## Number of layers and the electron affinity of CaH2O2 (P-3m1)

Calculations with vdW-DF-cx in SIESTA 5.4.2 are used to find the number of layers at which CaH2O2 (P-3m1) attains an electron affinity of 0.770 eV, to within 0.007 eV. Runs can be carried out at 1, 2, 3 and 4 layers, and at no other setting.

The search begins at 4 layers, where the result is 0.754 eV.

The value from the first run, made at the end of the available range, is too low. The search accordingly moves to the settings that remain on one side, beginning with 2 layers, which gives 0.809 eV.

The runs at 2 layers and 4 layers enclose the target. An intermediate setting, 3 layers, gives 0.771 eV.

The result therefore matches the target of 0.770 eV within the tolerance, and no further runs are needed.